Goal: the biaxial strain in its plane at which the band gap of GaSe (single layer) reaches 1.913 eV, within 0.040 eV. Calculations with PBEsol in FLEUR answer this. Only the settings -2, -1, 0, +1 and +2 % are available for runs.

We start at 0 % and obtain 2.134 eV. This is too high, and one run does not show which way to go, so a second run follows at +1 %. It gives 1.898 eV. That lies within tolerance of the target of 1.913 eV. The search ends after two runs. Exactly 1.913 eV would follow at about +0.94 %, interpolating between the runs.